# Tuning the volume per atom of HfNb2Mo3N6 (P3m1) by adjusting the strain along [1-100] under uniaxial stress

The question here is at which strain along [1-100] under uniaxial stress the volume per atom of HfNb2Mo3N6 (P3m1) reaches 10.51 Å³, within 0.02 Å³. We answer it with PET-MAD-S 1.6 calculations in UPET. We were able to run the calculations at -3, -1.5, 0, +1.5 and +3 %, and at no other settings.

At 0 %, the starting point, the result is 10.60 Å³.
Because stretching a crystal usually gives it more volume, a result that is too high tells us which side of the range to try next. We therefore choose -3 % and obtain 10.44 Å³.
A straight line through the last two runs reaches the target at about -1.7 %. The nearest available setting is -1.5 %, which gives 10.52 Å³.
This lies within the tolerance, which completes the search.